We searched among 14 crystals of space group R-3c that contain oxygen for one with a band gap of 5.11 eV, within 0.20 eV, calculating the band gap of one candidate at a time with PBE0@PBE in GPAW 26.7.0. All crystal structures had been relaxed beforehand with PBE. The known mean atomic mass of each candidate is given below.

```
candidate  mean atomic mass (u)
LiNbO3                       30
BaMgC2O6                     28
Ga2O3                        37
LiBiO3                       53
CaSiO3                       23
TeO3                         44
CaCO3                        20
CdCO3                        34
Sr4HfO6                      57
YAlO3                        33
YGaO3                        41
MgCO3                        17
Al2O3                        20
GaBO3                        26
```

Among crystals of space group R-3c that contain oxygen, earlier results showed that the band gap was mostly smaller where the mean atomic mass was higher. The search followed this trend. The search started with TeO3. Its band gap was 3.10 eV. The last value fell short of the target, so LiNbO3, with its lower mean atomic mass of 30 u, was calculated next, giving 5.12 eV. The calculation for LiNbO3 gave 5.12 eV, which was within the tolerance, so the search ended there.